The task is to find, among 16 single layers, one with an electron affinity of 4.296 eV, give or take 0.080 eV. Each candidate is calculated in turn with PBE+D3(BJ) in GPAW 26.7.0.

For each candidate, the band gap comes from earlier calculations. They are listed below.

```
candidate,band gap (eV)
Si2CO2,2.7
SiGe2P3,1.7
CuI,2.0
TiSn2Se2S4,0.3
In6Te2Se3S,1.6
Pt2SnS6,2.0
ZrHf2Se3S3,0.7
NiI2,0.3
Sb2Te2O,0.8
Zr2Hf2Se3S5,0.6
ZrHf2Se6,0.4
V2WMoO10,0.3
InBrO,2.4
Sb6Te8S,0.6
ZrTi2SnS8,0.4
VS2,0.0
```

In earlier results for single layers, those with a larger band gap mostly had a smaller electron affinity. This rule shapes which candidate comes next.

1. The search opens with TiSn2Se2S4. Its electron affinity is 5.737 eV.
2. That is too high, so the next candidate should have a larger band gap. The choice is SiGe2P3, whose band gap is 1.7 eV. It gives 3.930 eV.
3. By a linear estimate, the target sits at a band gap of about 1.4 eV. The best match left is In6Te2Se3S, whose band gap is 1.6 eV. The calculation gives 4.226 eV.

That makes this crystal the answer. It took three runs to find it.